## Selection among crystals that contain molybdenum by effective hole mass

We sought, among 11 crystals that contain molybdenum, one with an effective hole mass of 2.1 mₑ, within 0.1 mₑ. The effective hole mass was calculated for one candidate at a time, using rVV10 in VASP.

Earlier calculations provide the band gap for every candidate, as given below.

| candidate | structure | band gap (eV) |
|---|---|---|
| Mo2SeS3 | P3m1 | 0.7 |
| SrMoGeO6 | P312 | 1.8 |
| CrMoO6 | P2_1/m | 1.4 |
| MoSe2 | P6_3/mmc | 0.8 |
| WMo3Te4Se4 | Imm2 | 0.7 |
| CrMo3O12 | Pm | 1.0 |
| BaMoGeO6 | P312 | 1.6 |
| MoGePbO6 | P312 | 0.6 |
| MoTeS | Cm | 0.7 |
| Mo2Te2SeS | Cm | 0.5 |
| WMo3S8 | P-6m2 | 0.8 |

Among crystals that contain molybdenum, a larger band gap has mostly gone with a larger effective hole mass in earlier results. The search was guided by this relation.

With Mo2SeS3 as the first candidate, the effective hole mass is 0.8 mₑ.

With the value below the target, we turned to CrMoO6, whose band gap is larger at 1.4 eV, giving 2.1 mₑ.

No other candidates were needed, because this crystal meets the target of 2.1 mₑ within the tolerance.